# Choosing from crystals that contain oxygen by density

Among 10 crystals that contain oxygen, the aim is one with a density of 4.351 g/cm³, within 0.200 g/cm³. Candidates are calculated one after another with PBEsol in VASP.

The candidates and their known mean atomic masses are as follows.

| candidate | mean atomic mass (u) |
|---|---|
| MgZnO2 (Pmc2_1) | 30 |
| Ge3SnO8 (R-3) | 39 |
| GeO2 (P3_221) | 35 |
| AlIn2Cu3O6 (P-3m1) | 45 |
| K2BaSnO4 (C2/m) | 50 |
| TaPSe2O2 (Pm) | 67 |
| ScVO4 (Cmcm) | 27 |
| LaZnPO (R-3m) | 63 |
| Hf3GeO8 (Amm2) | 61 |
| TiFeBi2O6 (C2/m) | 62 |

Earlier results for crystals that contain oxygen show that those with a higher mean atomic mass mostly have a higher density. I used this to choose the candidates. The first candidate is TiFeBi2O6, with a density of 8.755 g/cm³. The value is too high, so a lower mean atomic mass is needed. MgZnO2, at 30 u, gives 4.261 g/cm³. That meets the target of 4.351 g/cm³, and the search stops after two runs.